Calculations with B3LYP in Quantum ESPRESSO 7.5 were used to find the biaxial strain in the (001) plane giving MoS3 (Pnma) a band gap of 1.95 eV, within 0.01 eV. The crystal structures had been relaxed with r2SCAN+rVV10 beforehand. The set of settings was fixed in advance at -1.2, 0, +1.2 and +2.4 %, so runs could be made at these values only.

The search began at +1.2 %, which gave 1.92 eV. Too low so far. One run alone could not show the direction, and a second was made at -1.2 %, with 1.86 eV. A linear estimate from the last two runs put the target at about +2.4 %. The run was made at +2.4 %, the nearest available, and gave 1.95 eV. This was within the tolerance, and the search ended after three runs.

The runs were made in the following order.

```
strain (%)  band gap (eV)
1.2                  1.92
-1.2                 1.86
2.4                  1.95
```